## Finding the strain along [001] under uniaxial stress at which Ga4SbAs3 (Cm) reaches a target mean nearest-neighbour distance

At which strain along [001] under uniaxial stress does Ga4SbAs3 (Cm) attain a mean nearest-neighbour distance of 2.470 Å within 0.001 Å? I address this question with r2SCAN in the unnamed code. Only the settings -1.5, 0, +1.5 and +3 % could be computed, so the answer has to be chosen from among them.

I start at 0 % and obtain 2.479 Å. At this point my result was too high. It is known that stretching a crystal usually moves its atoms apart, so the next setting I chose was −1.5 %, and it yielded 2.470 Å. The result agrees with 2.470 Å within the tolerance, which concluded the search. In total I made two runs.